At which biaxial strain in the (100) plane does the density of Ba2CrCuF8 (Fmmm) reach 4.242 g/cm³, within 0.007 g/cm³? We answer this with PBE calculations in VASP 6.6.1. We can only run the calculations at -1.5, -0.75, 0, +0.75 and +1.5 %.

At 0 %, the first result is 4.307 g/cm³. So far the result is too high. We know that stretching a crystal usually lowers its density, so the next run uses +0.75 %. It gives 4.274 g/cm³. From the last two runs, a linear estimate points to +1.48 %. Rounding to the nearest available setting, we run at +1.5 % and obtain 4.239 g/cm³. This is within the tolerance, so the search ends here.